## Search over thickness of a hydrogen-capped film with (100) faces for a chosen ionisation energy of Ge (P4_32_12)

At what thickness of a hydrogen-capped film with (100) faces does the ionisation energy of Ge (P4_32_12) come to 5.26 eV within 0.02 eV? I determined this with HSE06 calculations in VASP 6.6.1. Before these calculations I relaxed the structures with r2SCAN. The available runs cover 5.9, 8.9, 11.9 and 14.8 Å and nothing in between.

The run at 11.9 Å comes out at 5.20 eV.

That is too low, and one run does not tell me which way to go, so I try 14.8 Å next. It gives 5.15 eV.

The last step went the wrong way, so I try 8.9 Å, on the other side. It gives 5.27 eV.

This lies close enough to the target of 5.26 eV, and I stopped after three runs.